We look for the pressure at which CdSnO2 (P4mm) has a volume per atom of 15.137 Å³, within 0.070 Å³, using r2SCAN+rVV10 in VASP 6.6.1. Runs are possible only at the following settings: 0, 1.5, 3 and 4.5 GPa.

The search begins with a run at 0 GPa, which gives 16.625 Å³. Because pressure lowers the volume per atom, a value that is too high calls for 3 GPa next. This run gives 15.532 Å³. A straight line through the two latest results hits the target at about 4.1 GPa. The closest setting is 4.5 GPa, with a result of 15.135 Å³. This result is close enough to 15.137 Å³, so we stop here.